Calculations with LDA in VASP show at which biaxial strain in the (0001) plane the mean nearest-neighbour distance of Ru2B3 (P6_3/mmc) comes to 2.0406 Å, within 0.0007 Å. Only the settings -1, -0.5, 0, +0.5 and +1 % are available for runs.

First, a run at +0.5 %. It gives 2.0394 Å.
The current result is too low. Because stretching a crystal usually moves its atoms apart, the search turned to +1 %, which gave 2.0428 Å.
No setting meets the target of 2.0406 Å. It falls between the results for +0.5 % and +1 %, which are neighbours. Both miss the tolerance. +0.5 % comes closest, at 2.0394 Å. Linear interpolation places the target near +0.68 %.